We look for the biaxial strain in the (111) plane that gives InP (zinc blende) a volume per atom of 26.44 Å³, within 0.04 Å³. Each run is a GFN1-xTB calculation in tblite 0.8.0. Runs were possible at a fixed set of settings only. These were -0.75, 0, +0.75 and +1.5 %.

The search begins at +1.5 %, with a result of 27.15 Å³. The search tries +0.75 % next and gets 26.90 Å³. The reason for this choice is simple. The value was too high, and stretching a crystal usually gives it more volume. A straight line through the last two runs hits the target at about -0.63 %. The nearest available setting is -0.75 %. It gives 26.42 Å³. That meets the target of 26.44 Å³, so the search is over.

For reference, the table shows each run from the search above, in the order they were made.

<table>
<tr><th>strain (%)</th><th>volume per atom (Å³)</th></tr>
<tr><td>1.5</td><td>27.15</td></tr>
<tr><td>0.75</td><td>26.90</td></tr>
<tr><td>-0.75</td><td>26.42</td></tr>
</table>